**Which biaxial strain in the (001) plane gives Se2S (C2) the wanted band gap?**

For Se2S (C2), the task is to find the biaxial strain in the (001) plane at which the band gap comes to 0.778 eV, give or take 0.010 eV. The runs were done with PBE+D3(BJ) in VASP. One thing to be aware of is that the setting cannot be varied freely. Runs are possible at -3, -2, -1 and 0 % and at no other values.

I started at 0 %, which gives 0.952 eV. Starting at an extreme setting has a useful consequence here: the value was too high, so every remaining candidate lies on the same side. The next run used -1 % and returned 0.871 eV. If the value changed linearly, the target would be reached near -2.1 %. So the next run is at -2 %, the nearest setting available, giving 0.783 eV. This result is within the tolerance, which ends the search.